# Biaxial strain in the (110) plane required for a target maximum atomic spin moment in Sr3Ru2O7 (I4/mmm)

We want to find the biaxial strain in the (110) plane that brings the maximum atomic spin moment of Sr3Ru2O7 (I4/mmm) to 0.62 μB, within 0.02 μB. The maximum atomic spin moment is calculated with PBEsol, using the unnamed plane-wave code. Runs are possible at -2, -1, 0, +1 and +2 % and at no other setting.

A first run at 0 % gives 0.99 μB. Since the result is too high and the direction is not known from a single run, we try +2 %. This gives 0.63 μB. The value falls within the tolerance of the target, which completes the search in two runs.